To find the biaxial strain in the (001) plane that brings the band gap of Si2GeSnO8 (Cmmm) to 2.333 eV, within a tolerance of 0.020 eV, a sequence of RPBE+D3 calculations was run with VASP 6.6.1. Before these calculations, all structures were relaxed using PBE. Only the settings -1.6, -0.8, 0, +0.8 and +1.6 % are accessible to the calculations, which restricts the comparison to these points.

The opening run is made at 0 % and returns 2.235 eV. The first value undershoots, and to learn which way to proceed a run at +0.8 % is added, which gives 2.134 eV. A straight line through the last two runs reaches the target at about -0.78 %, and the nearest available setting, -0.8 %, gives 2.346 eV. Since 2.346 eV, obtained at -0.8 %, meets the target of 2.333 eV, the search concludes after three runs.

For reference, the table below lists every run discussed so far, arranged in the sequence in which it was performed.

| strain (%) | band gap (eV) |
|---|---|
| 0 | 2.235 |
| 0.8 | 2.134 |
| -0.8 | 2.346 |